# How we picked a crystal by its maximum zone-centre phonon frequency without LO shift from crystals that contain potassium

Here the task was to find, among 13 crystals that contain potassium, a crystal with a maximum zone-centre phonon frequency without LO shift of 391.8 cm⁻¹ (tolerance 30.0 cm⁻¹). We worked through them one by one with PBEsol calculations in VASP. Here is the volume per atom for each candidate, as known from earlier calculations.

```
candidate	structure	volume per atom (Å³)
KBiF6	P4_2/mcm	17.8
KTaSe3	cubic perovskite	25.7
K4TiSe4	P-43m	31.9
K3NaS2O8	P-3m1	14.5
RbKO	P4/nmm	23.5
K2SrSb2O7	I4/mmm	14.3
KNaGeF6	F-43m	15.1
K2BiSbS4	C2/m	26.0
KLi2AsO4	I-42m	12.4
KBr	P6_3/mmc	43.7
KLiS	P4/nmm	21.0
KGaGeO4	P6_3	15.8
KF	rock salt	18.7
```

The choice was guided by earlier results for crystals that contain potassium, where those with a larger volume per atom mostly had a lower maximum zone-centre phonon frequency without LO shift. Our first calculation was for KNaGeF6 and gave a maximum zone-centre phonon frequency without LO shift of 606.2 cm⁻¹. With the result above the target, we chose KLiS, which had a larger volume per atom at 21.0 Å³, and got 410.4 cm⁻¹. So this crystal was the one, and the search ended.